Calculations with PBE in Quantum ESPRESSO 7.5 locate the pressure at which the density of Zn (hcp) comes to 7.08 g/cm³, accepting a deviation of 0.07 g/cm³. We compute this quantity only at 0, 5, 10 and 15 GPa.

The search begins at 10 GPa, which yields 7.94 g/cm³.

The value so far is too high. Since pressure raises the density, the next run uses 0 GPa, which gives 7.08 g/cm³. This result lies within the tolerance, and the search ends.